We look for the crystal among 9 crystals of space group P4/mmm whose elastic constant C44 is 107.99 GPa, within 0.90 GPa, and calculate the elastic constant C44 of one candidate at a time with EAM in LAMMPS.

For each candidate, earlier calculations already provide the volume per atom. The following table summarises these values.

| candidate | volume per atom (Å³) |
|---|---|
| Co2Ni5Pt | 11.23 |
| FeCo2Pt | 11.87 |
| Ti2CoCu | 14.45 |
| FePdPt2 | 13.86 |
| Fe5Pd4Pt | 13.24 |
| FeNi5Pt2 | 11.51 |
| TiAg2Au | 17.52 |
| Ta5CoMo4 | 16.31 |
| Fe2Co2NiPt | 11.53 |

The search draws on a trend among crystals of space group P4/mmm: in earlier results, those with a larger volume per atom mostly show a lower elastic constant C44.

For the first candidate, FeNi5Pt2, the calculation gives 100.57 GPa. To raise the result, the next candidate is Co2Ni5Pt, whose volume per atom of 11.23 Å³ is smaller. It gives 107.73 GPa. This crystal fits the target of 107.99 GPa, and the search concludes after two runs in total.